Identifying a crystal with a required effective hole mass among crystals of space group Imm2

This section describes a search among 9 crystals of space group Imm2 for an effective hole mass of 1.11 mₑ (tolerance 0.04 mₑ). Candidates were calculated sequentially with PBE in VASP 6.6.1.

Each candidate's band gap is already known from earlier calculations, and the values are tabulated as follows.

| candidate | band gap (eV) |
|---|---|
| LaScAl2O6 | 3.698 |
| Al4GaAs5 | 1.364 |
| Al3Ga2As3P2 | 1.357 |
| YAlInN3 | 1.199 |
| Na2BiSbSeS3 | 0.361 |
| Hf2Si4SnPbO16 | 1.342 |
| MnCd4Te5 | 0.463 |
| ZnCd2TeSe2 | 0.415 |
| Sc2GeSe3S | 0.488 |

Previous results for crystals of space group Imm2 show a general tendency for the effective hole mass to be larger when the band gap is larger, and candidates were chosen with this in mind.

The first candidate is ZnCd2TeSe2, for which the effective hole mass comes out at 0.13 mₑ. The value lies below the target. The next candidate, Al4GaAs5, has a larger band gap of 1.364 eV and yields 0.19 mₑ. The result is under the target, so we moved to LaScAl2O6, a crystal with a larger band gap (3.698 eV). Its value is 1.12 mₑ. This is the crystal sought, identified after three runs.